For Sc (hcp), the pressure giving a density of 3.13 g/cm³ (within 0.01 g/cm³) is determined by a series of PBE runs in CP2K. Calculations are available for 0, 2, 4 and 6 GPa only.

The first calculation, at 6 GPa, results in 3.32 g/cm³.

So far the value is too high. 4 GPa is tried next, since pressure raises the density. It gives 3.23 g/cm³.

A straight line through the last two runs reaches the target at about 1.8 GPa. The nearest available setting, 2 GPa, gives 3.13 g/cm³.

The target of 3.13 g/cm³ is met within the tolerance, and the search is stopped.